The task is to locate the share of Cd replaced by Mg for which the density of CdO (zinc blende) equals 5.2 g/cm³, with a tolerance of 0.2 g/cm³. All runs use PBEsol in GPAW 26.7.0. Because the runs were restricted to 0, 25, 50, 75 and 100 %, intermediate settings are not considered here.

The first run, at 0 %, gives 6.6 g/cm³. Because the opening run at the extreme end of the range already produced a value above the target, the search could move in one direction only. At 25 % the result was 5.9 g/cm³. According to a linear estimate from the last two runs, the target lies at about 50 %. A run at the nearest available setting, 50 %, gives 5.1 g/cm³. This lies within the tolerance, and the search ends.